To find the uniaxial strain along y at which ZnTe (zinc blende) attains a volume per atom of 29.69 Å³, within 0.09 Å³, we performed a series of PBE calculations with the unnamed code. Since runs are possible only at -5.43, -5.35, 0 and +1.59 %, the answer is restricted to these values.

We began at 0 %, where the calculation yields 29.49 Å³. It is known that stretching a crystal usually gives it more volume. As the current result was too low, this pointed to +1.59 % as the next setting, and the run there gave 29.96 Å³. Between the neighbouring settings 0 % and +1.59 % the result passes the target of 29.69 Å³, yet neither setting gives a value within the tolerance, so the search concluded without a match. The nearer result belongs to 0 % (29.49 Å³), and interpolating linearly suggests the target would be met at about +0.677 %.